For CoCu2Ag (P3m1), the share of Co replaced by Ni that brings the lattice parameter a to 2.6630 Å within 0.0002 Å was sought through calculations with PET-OMat-S in UPET. Results can be obtained at 0, 25, 50, 75 and 100 %, and at no other settings.

At 0 %, the first calculation yielded 2.6548 Å. With the first run placed at the end of the range and its value found to be too low, the settings on one side were excluded. The calculation at 50 % followed and gave 2.6588 Å. The change was in the correct direction but insufficient. A run at 100 %, further along, gave 2.6631 Å. The value agrees with the target of 2.6630 Å within the tolerance, and the search was therefore stopped after three runs.

The calculations described above are collected in the table that follows, in the order in which they were made.

| share replaced (%) | a (Å) |
|---|---|
| 0 | 2.6548 |
| 50 | 2.6588 |
| 100 | 2.6631 |